Target volume per atom for NiAg5Sn2 (Pmm2): a scan over pressure

The aim is to find the pressure at which the volume per atom of NiAg5Sn2 (Pmm2) reaches 16.6 Å³, within 0.1 Å³. Calculations with LDA in VASP answer this. Only the settings 0, 3, 6, 9 and 12 GPa were available for the runs.

At 6 GPa, the calculation yields 15.9 Å³. The result so far is too low. It is known that pressure lowers the volume per atom. The next run therefore uses 3 GPa. It gives 16.2 Å³.

Fitting a straight line to the last two runs points to about −1.0 GPa. We take 0 GPa as the nearest option. The result is 16.6 Å³. The tolerance is met, and the search stops after three runs.

The table below lists all runs described above, in the order in which they were made.

```
pressure (GPa)  volume per atom (Å³)
6                               15.9
3                               16.2
0                               16.6
```